This workflow looks for the strain along [0001] under uniaxial stress that brings the density of AlAs (wurtzite) to 3.712 g/cm³, with a tolerance of 0.005 g/cm³. The calculations use PET-MAD-S 1.6 in UPET. The set of settings for which runs can be carried out is fixed to -2, -1, 0, +1 and +2 %.

The search starts at 0 %, where the result is 3.687 g/cm³. The current result is too low. Since stretching a crystal usually lowers its density, the next setting is chosen on the side that corrects this, which is -2 %. It gives 3.735 g/cm³. The last two results define a straight line that reaches the target at about -1.0 %. Since the closest setting available is -1 %, the next run uses it and gives 3.711 g/cm³. This result is within the tolerance, so the search ends here.